I looked for the biaxial strain in its plane that gives InSbTe3 (single layer) a band gap of 0.378 eV, allowing 0.010 eV either way. The calculations use PBE in GPAW 26.7.0. The crystal structures were relaxed beforehand with PBEsol, not with the method used here. The available runs cover -2, -1, 0, +1 and +2 % and nothing in between.

The run at 0 % comes out at 0.295 eV. The result lies below the target. I do not yet know which way to go, so I try -2 %, which gives 0.185 eV. The last step went the wrong way, so I try +1 %, on the other side. It gives 0.352 eV. The last step went the right way but not far enough, so I go further, to +2 %. It gives 0.412 eV. I found no setting that works. +1 % and +2 % are neighbouring settings, and the target of 0.378 eV lies between their results, but neither result is within the tolerance. The closer one is +1 %, at 0.352 eV. A straight line between the two results reaches the target at about +1.4 %.